Target: a refractive index of 3.055 ± 0.010 for InS (Pnnm). Setting varied: share of In replaced by Ga. Method: PBEsol, run in VASP. Runs are possible only at the following settings: 0, 25, 50, 75 and 100 %.

A first run at 25 % yields 3.192. This is too high, and one run does not show which way to go. A second run at 50 % gives 3.144. A linear estimate from the last two runs gives about 96 %. The next run uses the nearest setting, 100 %, and gives 2.972. The last two runs give a linear estimate of about 76 %. At 75 %, the nearest available setting, the result is 3.053. This lies within the tolerance of the target, so no further run is needed. Total: four runs.